Which of 9 crystals of space group Pm-3m has a mean nearest-neighbour distance of 2.2079 Å, within 0.0200 Å? We answer this by calculating one candidate at a time with MACE-MPA-0 in MACE 0.3.16. Each candidate is listed below with its mean atomic mass, which is known in advance.

```
candidate,mean atomic mass (u)
CaMg3O4,22
ZnCd3O4,58
Sr3SnO,80
Mg3SnO,42
Ca3SnO,51
Sc3InO,53
ZrNb3N4,53
LaB6,29
Y3AlN,62
```

Previous results for crystals of space group Pm-3m suggest a rule we can use here: a higher mean atomic mass mostly comes with a larger mean nearest-neighbour distance. We pick candidates accordingly.

The first calculation, for ZnCd3O4, gives 2.3424 Å. We are above the target and go to a lower mean atomic mass: the calculation for Ca3SnO, with a mean atomic mass of 51 u, yields 2.6364 Å. Contrary to the rule of thumb, Ca3SnO took us further from the target. The mean atomic mass evidently does not decide everything, and the search goes on. Since we are above the target, we move to a lower mean atomic mass. CaMg3O4, at 22 u, gives 2.2216 Å. That meets the target of 2.2079 Å, so the search stops with this crystal.